Target uniaxial stress of PtIrSiGe (Pmn2_1): search over strain along [010] under uniaxial stress

The strain along [010] under uniaxial stress at which the uniaxial stress of PtIrSiGe (Pmn2_1) comes to −4.304 GPa, within 0.700 GPa, is sought. Calculations were performed with PBEsol in VASP. No settings other than -2, -1, +1 and +2 % were considered in the calculations.

The value obtained in the first run, at −1 %, is −3.097 GPa. The next run used −2 %, which gave −6.531 GPa. This setting was chosen on the side indicated by physics, since more stretching needs more tensile stress and the preceding value was too high. The closest result, −3.097 GPa, was obtained with −1 %, but it lies outside the tolerance, as does the result for the other neighbouring setting. Of the two settings, −2 % and −1 %, neither reaches −4.304 GPa, which lies between their results. Linear interpolation gives about −1.4 %.